The aim is to establish the biaxial strain in the (100) plane for which the volume per atom of GeSnSe2 (Cmc2_1) lies within 0.08 Å³ of 26.35 Å³. To this end, runs at several settings were made with rev-vdW-DF2 in VASP. Only the settings 0, +0.8, +1.6 and +2.4 % are accessible to calculation.

A first calculation at +0.8 % yields 26.12 Å³.

The next run uses +1.6 % and gives 26.52 Å³. This setting was chosen because the value so far was too low, and stretching a crystal usually gives it more volume.

No available setting meets the tolerance. The results for +0.8 % and +1.6 %, which are neighbours, enclose the target of 26.35 Å³, and linear interpolation between them places it at about +1.26 %. The nearest result is that of +1.6 %, namely 26.52 Å³.